Finding the biaxial strain in the (001) plane that gives SiGe5N8 (I-4) a chosen mean nearest-neighbour distance

Which biaxial strain in the (001) plane gives SiGe5N8 (I-4) a mean nearest-neighbour distance of 1.813 Å, within 0.001 Å? We answer this with PBE calculations in VASP 6.6.1. We treat the settings as a discrete list: -3, -1.5, 0, +1.5 and +3 %. A run at any value outside this list is not possible.

At 0 %, our first run yields 1.819 Å. So far the result is too high. We know that stretching a crystal usually moves its atoms apart. This points us to −3 %, and the run there gives 1.807 Å. We fit a straight line to the last two runs and read off about −1.5 %. The run at −1.5 %, nearest to that, gives 1.813 Å. We are now within the tolerance, so no further run is needed. The search takes three runs in total.